A step-by-step screen of crystals that contain selenium for a wanted mean nearest-neighbour distance

Here we search among 8 crystals that contain selenium for a crystal with a mean nearest-neighbour distance of 2.65 Å, give or take 0.01 Å. Each candidate is calculated separately with rev-vdW-DF2 in VASP. To guide the search, we use the mean atomic mass, which is already known for every candidate and is listed in the following table.

| candidate | mean atomic mass (u) |
|---|---|
| GaSe (C2/m) | 74 |
| GaPSe3 (R-3) | 68 |
| ZrVSe2S2 (P-3m1) | 61 |
| GeSnSe2 (P2_1/m) | 87 |
| Sn2SeS3 (Cm) | 69 |
| SnPbTeSe (Pm) | 133 |
| TiTa2Sn2Se10 (P3m1) | 96 |
| Hf2TiSe3S3 (P3m1) | 82 |

A helpful pattern comes from earlier results for crystals that contain selenium: when the mean atomic mass is higher, the mean nearest-neighbour distance is mostly larger too. We use this to decide where to look.

1. The first candidate is GaSe, and the calculation gives a mean nearest-neighbour distance of 2.48 Å.
2. The result is too low. Following our rule, we turn to TiTa2Sn2Se10, which has a higher mean atomic mass of 96 u, and obtain 2.65 Å.

That is close enough to 2.65 Å, which makes this crystal the one we wanted. We needed two runs to find it.